The task is to find which of 13 crystals that contain germanium has a formation energy of 0.8289 eV/atom, within 0.1000 eV/atom. The formation energy is calculated for one candidate at a time with PBE in the unnamed code. Values of volume per atom for each candidate, from earlier calculations, are listed below.

```
candidate,volume per atom (Å³)
Cu2GeSe3 (Imm2),22.360
Ge2Pb3C (P3m1),28.668
Li2GeSeS2 (Cc),21.916
Zn4Si3GeN8 (P1),11.423
NbMnGe4 (C2/m),15.511
ZrSiGe2O8 (Amm2),10.271
CeCu2Ge2 (I4/mmm),17.713
Pd2Si3Ge (F222),15.697
HfSi2GeO8 (I-4m2),10.441
Ge3SnTe2Se2 (Pm),27.263
Zr2HfGeO8 (Pmm2),11.295
Ni3PtSiGe3 (Pm),14.168
Ge3Pb (P-4m2),28.477
```

Earlier results show that formation energies of crystals that contain germanium mostly rise with their volumes per atom. The choice of candidates follows this.

1. The search starts with Ge3SnTe2Se2, which gives -0.1961 eV/atom.
2. Below target. Next is Ge2Pb3C, with a larger volume per atom (28.668 Å³). Result: 0.7718 eV/atom.

This meets the target of 0.8289 eV/atom, so the search ends with this crystal after two runs.